We search 8 crystals that contain tin for a maximum zone-centre phonon frequency without LO shift of 162.46 cm⁻¹, within 20.00 cm⁻¹, calculating one candidate at a time with MACE-MPA-0 in MACE 0.3.16.

We know the mean nearest-neighbour distance of every candidate from earlier calculations. The table shows them.

| candidate | mean nearest-neighbour distance (Å) |
|---|---|
| CsSnPbBr5 (Fmmm) | 2.99 |
| Ge2Sn2Te3Se (P4/mmm) | 3.02 |
| SrNb2SnO6 (P4/mmm) | 2.21 |
| Sn6SeS5 (P-3m1) | 2.94 |
| Ge2SnPb (R3m) | 2.68 |
| Cu4PdSn (C2) | 2.66 |
| BaNaNbSnO6 (F-43m) | 2.20 |
| Ca2RuSnO6 (P4/mmm) | 2.15 |

For crystals that contain tin, earlier results tell us something useful: when the mean nearest-neighbour distance is larger, the maximum zone-centre phonon frequency without LO shift is mostly lower. So we let the mean nearest-neighbour distance steer the search.

The first candidate is Ca2RuSnO6, which gives 788.19 cm⁻¹. That lands too high. We choose CsSnPbBr5, which has a larger mean nearest-neighbour distance of 2.99 Å, and get 163.93 cm⁻¹. This crystal fits 162.46 cm⁻¹, and the search ends here after two runs.